## Finding the pressure that gives TaNb2VN4 (Pmm2) a wanted lattice parameter c

Here we search for the pressure that gives TaNb2VN4 (Pmm2) a lattice parameter c of 4.9540 Å, within 0.0020 Å, using PBEsol in GPAW 26.7.0. Only the settings 0, 3, 6 and 9 GPa are available for runs.

At 0 GPa, the first result is 4.9851 Å.

The current value is too high. Since pressure usually shortens the lattice parameters, we choose 3 GPa, and the result is 4.9695 Å.

A straight line through the last two runs reaches the target at about 6.0 GPa. The nearest available setting is 6 GPa, which gives 4.9545 Å.

This meets the target of 4.9540 Å: 6 GPa gives 4.9545 Å, and the search ends after three runs.